Among 10 crystals of space group Pmc2_1, which one reaches a density of 9.410 g/cm³ within 0.200 g/cm³? PBEsol calculations in VASP 6.6.1 test one candidate at a time. The table lists the known mean atomic mass of every candidate.

```
candidate  mean atomic mass (u)
Mn2AsP                    53.94
Pt4Si3Ge                 117.15
InHgSnO4                  71.16
NbWSi2                    83.23
MgCuO2                    29.96
PdPtSi2                   89.42
HfVB2                     62.76
CoAgSi2                   55.74
Li2BrCl                   32.31
LuYB8                     35.04
```

The search is guided by a trend seen in earlier results for crystals of space group Pmc2_1: where the mean atomic mass is higher, the density is mostly higher as well. For the first candidate, PdPtSi2, the density comes out as 10.087 g/cm³. To lower the result, a crystal with a lower mean atomic mass is taken: NbWSi2 (83.23 u). Its result is 9.468 g/cm³. The result lies within the tolerance, so this crystal is the one sought. The search took two runs.